Calculations with G0W0@LDA in ABINIT 10.8.3 are used to find which of 15 crystals that contain gallium reaches a band gap of 0.69 eV, within 0.09 eV. We go through the candidates one by one. Before these calculations, each structure had been relaxed with PBE.

We start from what is known. The following table lists the mean atomic mass of each candidate.

```
candidate         mean atomic mass (u)
SrGaSiH (P3m1)                   46.61
Al2GaN3 (P3m1)                   27.62
GaN (P6_3/mmc)                   41.87
Ga2AsP (R3m)                     61.34
GaInP2 (P3m1)                    61.62
Ga2InN3 (P-3m1)                  49.38
Ga2CS (P3m1)                     45.88
GaN (wurtzite)                   41.87
Ga2InP3 (P3m1)                   57.86
GaAlAs2 (P3m1)                   61.64
Sc2GaN3 (P-3m1)                  33.61
SrGaSnH (P3m1)                   69.27
AlGa2As2P (P3m1)                 57.87
GaAlP2 (P-4m2)                   39.66
GaSbN2 (P3m1)                    54.87
```

We can make use of earlier results for crystals that contain gallium. In those, the mean atomic mass and the band gap mostly move in opposite directions, so a higher mean atomic mass points to a smaller band gap.

We begin with Ga2AsP. Its band gap comes out as 1.18 eV.

The value is above the target. We therefore choose SrGaSnH, which has a higher mean atomic mass of 69.27 u, and obtain 0.72 eV.

This is within the tolerance of the target, so this crystal is the one we were looking for.